The target is a band gap of 1.625 eV for ZrTiS4 (P-3m1), with a tolerance of 0.010 eV. We vary the pressure and calculate each setting with PBE0 in PySCF 2.15.1. Structural relaxation was done beforehand with r2SCAN+D3(BJ). Keep in mind that calculations can be run only at 0, 0.5, 1, 1.5 and 2 GPa, so the answer has to be one of these settings.

At 1 GPa, the first calculation gives 1.585 eV. Since the result is too low and the direction is not yet known, a second run follows at 2 GPa, giving 1.463 eV. A linear estimate from the last two runs puts the target near 0.67 GPa. We run at 0.5 GPa, the closest setting available, and get 1.652 eV. The search ends without a match. The target of 1.625 eV falls between the results for 0.5 GPa and 1 GPa, which are neighbours among the available settings, yet both miss it by more than the tolerance. Of the two, 0.5 GPa comes closest at 1.652 eV. Interpolating linearly, the target would be reached at about 0.70 GPa.